For CsHgCl3 (cubic perovskite), the strain along [110] under uniaxial stress is sought at which the volume per atom equals 31.44 Å³ within a tolerance of 0.01 Å³. The calculations use PBE in Quantum ESPRESSO. At settings other than -1.5, -0.75, 0, +0.75 and +1.5 %, no runs could be done.

At +0.75 %, the first calculation yields 31.59 Å³.

It is known that stretching a crystal usually gives it more volume. With the current value too high, the search therefore moves to 0 %, where the result is 31.51 Å³.

Drawing a straight line through the two most recent results gives an estimate of about −0.66 %. At the nearest available setting, −0.75 %, the value is 31.45 Å³.

With this value the tolerance is met, and the search is complete.